The goal is a Fermi velocity of 13.83 ×10⁵ m/s for Au (hcp), within 0.02 ×10⁵ m/s. We vary the biaxial strain in the (11-20) plane and calculate with r2SCAN+D4 in VASP 6.6.1. The crystal structures were relaxed with PBE beforehand. Calculations are available only at -0.5, 0, +0.5 and +1 %.

A first run at +0.5 % yields 13.68 ×10⁵ m/s. The value lies below the target. A second run, at +1 %, gives 13.83 ×10⁵ m/s and shows the direction. The result lies within the tolerance. The search ends after two runs.